For Co2PdPt (Cmmm), the uniaxial stress depends on the strain along [001] under uniaxial stress. We look for the setting that gives −6.20 GPa, within 0.50 GPa, using PET-OMat-S in UPET. Only a fixed set of settings can be run: -2, -1, +1 and +2 %.

The first run, at +1 %, gives 2.56 GPa. Here the result is too high. Since more stretching needs more tensile stress, we can tell where to look rather than guess. The next run uses −1 %, and it yields −2.84 GPa. A linear estimate from the last two runs puts the target at about −2.2 %. The closest setting we can use is −2 %, and it gives −6.07 GPa. That is close enough to −6.20 GPa, and we can stop here.